# Finding the strain along [100] under uniaxial stress that gives SiGeO4 (Cmmm) a chosen minimum optical phonon frequency

This search looks for the strain along [100] under uniaxial stress that gives SiGeO4 (Cmmm) a minimum optical phonon frequency of 180 cm⁻¹ ± 1 cm⁻¹. The runs are made with PBE in the unnamed code. Runs are possible only at -2.4, -1.2, 0, +1.2 and +2.4 %.

The search begins at +1.2 %, which gives 186 cm⁻¹.

This is too high. One run does not show which way to go, so a second run follows at 0 %. It gives 183 cm⁻¹.

Joined by a straight line, the last two runs reach the target at about -1.2 %. So the next run is at -1.2 %, the nearest setting available. It gives 180 cm⁻¹.

This matches the target of 180 cm⁻¹ within the tolerance. The search stops here.